Which of the crystals that contain magnesium reaches the wanted formation energy?

Our aim is a crystal with a formation energy of −0.281 eV/atom, within 0.060 eV/atom, among 8 crystals that contain magnesium. We calculate candidates one after the other with PBE+D3(BJ) in VASP.

Earlier calculations provide the volume per atom of each candidate, listed below.

```
candidate          volume per atom (Å³)
CaMgCl4 (P2/m)                    24.77
MgZnSnO4 (Pmc2_1)                 11.57
Mg2BrCl3 (C2/m)                   23.39
MgPbSeS (P3m1)                    27.07
MgSnTe2 (P-6m2)                   38.47
MgTe (rock salt)                  25.33
Li2MgO2 (P-3m1)                    8.31
MgCuS2 (P-6m2)                    19.31
```

Among crystals that contain magnesium, a larger volume per atom mostly goes with a higher formation energy, according to earlier results. The search uses this to pick candidates. We start with MgPbSeS, which gives −0.792 eV/atom. The last value lies below the target, so the next candidate needs a larger volume per atom. We choose MgSnTe2 (38.47 Å³), which gives −0.294 eV/atom. This is the crystal in question, and the search ends after two runs.